We determine the biaxial strain in the (0001) plane at which the volume per atom of Pt3Te2Se4 (P-3m1) reaches 21.33 Å³ to within 0.02 Å³, using PBE+D3(BJ) calculations performed with VASP 6.6.1. The available runs are restricted to settings of -0.75, 0, +0.75 and +1.5 %.

We begin at 0 %, which gives 21.23 Å³. The current value is too low. As stretching a crystal usually gives it more volume, the appropriate next setting is +0.75 %, for which the calculation returned 21.33 Å³. With this result inside the tolerance, the search is complete after two runs in total.